### Finding a target density of states near the Fermi level among crystals that contain tantalum

Search among 14 crystals that contain tantalum for a density of states near the Fermi level of 0.67 states/eV per atom, tolerance 0.02 states/eV per atom. Each candidate run separately with PBEsol in Quantum ESPRESSO 7.5. Earlier calculations give the mean nearest-neighbour distance of each candidate. They are listed below.

| candidate | mean nearest-neighbour distance (Å) |
|---|---|
| TiTa2Mo2C5 (I4/mmm) | 2.138 |
| TaRh6W (P4/mmm) | 2.691 |
| TaW2 (Fmmm) | 2.726 |
| TaNbB2 (Amm2) | 2.135 |
| TaSi2C3 (I-4m2) | 1.932 |
| TaV2N3 (R32) | 2.087 |
| TaAl2 (I4/mmm) | 2.787 |
| ZrTaSi2 (P2_1/m) | 2.536 |
| Ta3W2C5 (R-3m) | 2.190 |
| Ta2NbN3 (P-6m2) | 2.211 |
| TaWMoC3 (R3) | 2.196 |
| Ta5Mo3 (R32) | 2.639 |
| Ta3NbC5 (Cm) | 2.149 |
| ZrTa3C4 (Pm-3m) | 2.244 |

For crystals that contain tantalum, a larger mean nearest-neighbour distance mostly goes with a higher density of states near the Fermi level. That is from earlier results. We use it to pick the next candidate.

Started with Ta2NbN3. Got 0.07 states/eV per atom. This is below the target, so a crystal with a larger mean nearest-neighbour distance is next: TaAl2, with 2.787 Å. It gives 0.66 states/eV per atom. This is the crystal we were looking for. The search ends.